Screening crystals of space group P2_1 that contain nitrogen for a target band gap

The search covers 10 crystals of space group P2_1 that contain nitrogen. For each candidate, Quantum ESPRESSO 7.5 calculates the band gap with PBE. The target is 2.0 eV, with a tolerance of 0.1 eV. The table below gives the known mean atomic mass of each candidate.

\begin{tabular}{lr}
\hline
candidate & mean atomic mass (u) \\
\hline
SiGeN2O & 28.95 \\
Al2GaPN2 & 30.45 \\
YAlGaN3 & 37.94 \\
YAlInN3 & 45.45 \\
YScAlN3 & 33.81 \\
ZrHfTi2N2 & 65.58 \\
Al2GaSbN2 & 45.58 \\
Al2GaAsN2 & 37.77 \\
Mg2SiGeN4 & 25.67 \\
Zn2SiGeN4 & 35.94 \\
\hline
\end{tabular}

Earlier results cover crystals of space group P2_1 that contain nitrogen. They show that a higher mean atomic mass mostly comes with a smaller band gap. The workflow uses this to pick candidates.

ZrHfTi2N2 is calculated first. It gives 0.0 eV.

This result is too low. The next candidate therefore has a lower mean atomic mass. It is YAlInN3, with a mean atomic mass of 45.45 u. Its result is 1.9 eV.

Its result matches the target of 2.0 eV within the tolerance. This crystal is the one sought.